## Search for a specified maximum zone-centre phonon frequency without LO shift in crystals that contain germanium

This section identifies which of 14 crystals that contain germanium reaches a maximum zone-centre phonon frequency without LO shift of 346 cm⁻¹ to within 30 cm⁻¹. Each candidate is calculated in turn with PET-MAD-S 1.6 in UPET.

Earlier calculations give the bulk modulus for every candidate, as listed in the following table.

```
candidate     structure  bulk modulus (GPa)
Si5Ge2C3            R3m                 132
Si6GePb3            R3m                  60
GeSn          rock salt                  51
VGe2B              P3m1                  79
Ge2Sn4Te3Se3       P2/m                  46
IrWGe2          Heusler                 221
Ge7Pb              Pmm2                  55
ZrNbGe4            F222                 120
TiVGe2             Pmmm                 128
Si2Ge2PbC          P3m1                  79
GeSnS2             R-3m                  56
TiGe           P6_3/mmc                  77
Ge5Pb              P2_1                  48
Ge2SnN4             R3m                 212
```

The choice of candidates follows a trend from earlier results for crystals that contain germanium: a higher bulk modulus mostly comes with a higher maximum zone-centre phonon frequency without LO shift.

The first candidate is Ge5Pb, with a calculated maximum zone-centre phonon frequency without LO shift of 253 cm⁻¹. The value is too low. We therefore turn to TiGe, whose bulk modulus is higher at 77 GPa, and obtain 340 cm⁻¹. The search is thus complete after two runs, with this crystal as the result.